## Selecting from crystals that contain cadmium by their minimum direct gaps

The task is to find, among 13 crystals that contain cadmium, one whose minimum direct gap is 1.25 eV within 0.10 eV. Candidates are calculated one by one with LAK, using VASP 6.6.1. For the structures themselves, a prior relaxation with PBE was used. The following table gives the mean atomic mass, known already, for all candidates.

| candidate | structure | mean atomic mass (u) |
|---|---|---|
| ZnCdTeSe | P3m1 | 96.1 |
| Cd3Hg3Se5S | P3m1 | 113.8 |
| Ca2CdGeO5 | Pmm2 | 38.4 |
| CdHgSeS | R3m | 106.0 |
| Cd2TeSe | R3m | 107.8 |
| CdAs | Pbca | 93.7 |
| VCdAgO4 | Pnma | 47.9 |
| CdF2 | fluorite | 50.1 |
| CdAs2O6 | P-31m | 39.8 |
| Cd2SiSnN4 | Pc | 53.5 |
| In2CdSe4 | I-42m | 94.0 |
| Zn2CdO3 | C2 | 48.5 |
| Mg2Zn5CdS8 | R3m | 46.5 |

Earlier results for crystals that contain cadmium show that those with a higher mean atomic mass mostly have a smaller minimum direct gap. This trend guides the choice of candidates.

The first candidate is Cd3Hg3Se5S, whose minimum direct gap comes out at 0.19 eV.

Below the target as it is, this result calls for a crystal with a lower mean atomic mass. The choice falls on CdAs, with 93.7 u, which gives 0.98 eV.

Being too low, the value points to a lower mean atomic mass. Accordingly, Cd2SiSnN4 (53.5 u) is calculated next, giving 1.20 eV.

The crystal sought is therefore this one, found within the tolerance of the target after three runs.